The aim is to find the biaxial strain in the (001) plane that gives Sr2Pd3PtAs4 (Cm) a volume per atom of 20.44 Å³, to within 0.04 Å³. Runs with PET-MAD-S 1.6 in UPET 0.3.1 settle the question. Runs are available only at the following settings: -2.4, -1.2, 0, +1.2 and +2.4 %.

At -1.2 %, the starting point, the result is 19.98 Å³. So far the result is too low. It is known that stretching a crystal usually gives it more volume, which points the search toward 0 %. That run gives 20.19 Å³.

The last two runs, joined by a straight line, give an estimate of about +1.4 %. The next run therefore goes to +1.2 %, the nearest available setting, giving 20.42 Å³. This result is close enough to the target of 20.44 Å³, and the search stops after three runs.